To find which of 12 single layers has a work function of 5.718 eV within 0.030 eV, candidates are calculated singly with PBEsol in VASP. Earlier calculations give the mean nearest-neighbour distance for every candidate, as listed below.

```
candidate    mean nearest-neighbour distance (Å)
NaTa2S4                                     2.51
InSbTe3                                     2.96
NbWS4                                       2.41
NbTeS                                       2.56
CoBrCl                                      2.43
GeSeS                                       2.46
CuBi2S4                                     2.62
HfTiTe2Se2                                  2.64
ZrHfTe2S2                                   2.64
ZrTiSnSe6                                   2.59
Zr2Ti2TeSe7                                 2.59
MgCuCl4                                     2.36
```

For single layers, earlier results link the mean nearest-neighbour distance to the work function: where the mean nearest-neighbour distance is larger, the work function is mostly smaller. The choice of candidates follows this.

The search starts with CoBrCl, which gives 5.850 eV. The target lies below this value, so NaTa2S4, at a larger mean nearest-neighbour distance of 2.51 Å, is calculated next: 5.701 eV. This crystal satisfies the target, and no further candidates are needed.